For 8 crystals of four elements, the band gap is computed candidate by candidate with CAM-B3LYP in VASP until one reaches 3.317 eV within 0.080 eV. Earlier calculations give the mean nearest-neighbour distance of each candidate:

| candidate | structure | mean nearest-neighbour distance (Å) |
|---|---|---|
| Zn2AlAgS4 | I-42m | 2.321 |
| AlCd2AgS4 | I-42m | 2.375 |
| MgZrTlIr | F-43m | 2.866 |
| MgZrInIr | F-43m | 2.846 |
| MgZrAlIr | F-43m | 2.770 |
| Al2GaAg3S6 | P31m | 2.419 |
| Al2CuAuSe4 | I-4 | 2.437 |
| ZnCu2GeSe4 | I-42m | 2.412 |

Earlier results for crystals of four elements show that a larger mean nearest-neighbour distance mostly accompanies a smaller band gap. This trend guides the choice of candidates.

Starting with Al2CuAuSe4, the band gap is 4.419 eV. Since the result is too high, the next candidate has a larger mean nearest-neighbour distance. MgZrAlIr, with 2.770 Å, gives 3.787 eV. This is above the target, so the next candidate has a larger mean nearest-neighbour distance: MgZrTlIr, with a mean nearest-neighbour distance of 2.866 Å. It gives 3.156 eV. Assuming a straight line through the last two results, the target lies at a mean nearest-neighbour distance of about 2.842 Å. MgZrInIr (2.846 Å) is closest and yields 3.330 eV. The crystal therefore matches the target of 3.317 eV within tolerance, after four runs.